The minimum direct gap of crystals that contain gallium and the choice of a crystal

Which of 10 crystals that contain gallium reaches a minimum direct gap of 1.453 eV, within 0.050 eV? Each candidate is calculated in turn with LDA in GPAW 26.7.0. Structural relaxation had been carried out separately, with r2SCAN. The candidates and their known mean atomic mass are these:

```
candidate     structure  mean atomic mass (u)
GaIn2AsP2          P3m1                    73
Al2GaAsP2          Imm2                    43
Al4GaB3As8           Cm                    51
AlGaInP3         P6_3mc                    51
AlGa2AsP2        C222_1                    51
GaAs        zinc blende                    72
Ga2S3              Imm2                    47
AlGaIn2P4            Cm                    56
Al5GaN6            P31m                    24
Ga5InP6              Cm                    54
```

Among crystals that contain gallium, a higher mean atomic mass has mostly come with a smaller minimum direct gap in earlier results, which guides the selection.

The first candidate is AlGa2AsP2, with a minimum direct gap of 1.373 eV. This result is too low, so a crystal with a lower mean atomic mass is taken next: Al2GaAsP2, with a mean atomic mass of 43 u. It gives 1.513 eV. A straight line through the last two results puts the target at a mean atomic mass of about 46 u. Of the crystals left, Ga2S3 comes nearest, at 47 u, and gives 1.401 eV. After three runs, the search closes without a match. The guiding rule and the data gathered point to a mean atomic mass between 43 u and 47 u, but none of the remaining candidates lies there. The nearest value obtained was that of Ga2S3, at 1.401 eV.